For Al4Ga2As3P3 (Pm), the biaxial strain in the (001) plane is to be found at which the volume per atom equals 21.491 Å³ within 0.020 Å³. Runs are made with GFN1-xTB in tblite. No settings other than -1.5, -1, -0.5 and 0 % are available for runs.

At 0 %, a value of 21.946 Å³ is obtained. The current value being too high, the next setting is taken on the side indicated by the fact that stretching a crystal usually gives it more volume. At -1 %, 21.638 Å³ is found. A straight line through the last two runs reaches the target at about -1.48 %. The nearest available setting, -1.5 %, gives 21.485 Å³. With 21.485 Å³ at -1.5 %, the result lies within the tolerance, and the search ends after three runs.